The question here is at which strain along [001] under uniaxial stress the transverse strain of BaTiO3 (Amm2) reaches 0.12 %, within 0.03 %. Calculations with LDA in SIESTA are used to answer it. Calculations are available only at the following settings: -1.5, -0.75, +0.75 and +1.5 %.

A first calculation at -1.5 % yields 0.26 %. With the result too high, we can rely on a simple physical fact: a crystal that is stretched in one direction usually shrinks across it. The setting that this suggests next is +0.75 %, and it gives -0.12 %. From a linear estimate based on the last two runs, the target should be reached near -0.67 %. The closest setting we can use is -0.75 %, and it yields 0.11 %. That is close enough to the target of 0.12 %, and the search stops.